We searched for the pressure that brought the minimum direct gap of BeTe (zinc blende) to 4.00 eV, within 0.01 eV, using LAK calculations performed with VASP. The grid of settings comprised 0, 2, 4 and 6 GPa only.

At 0 GPa, the initial calculation yielded 4.07 eV. A value that was too high came from the first run, which used an extreme setting. The remaining settings all lay on one side, so 2 GPa was taken next, with a result of 4.04 eV. A linear estimate from the last two runs placed the target near 4.7 GPa, so the next run was made at 4 GPa, the closest available setting. It gave 4.00 eV. This lay close enough to the target of 4.00 eV, and the search stopped after three runs.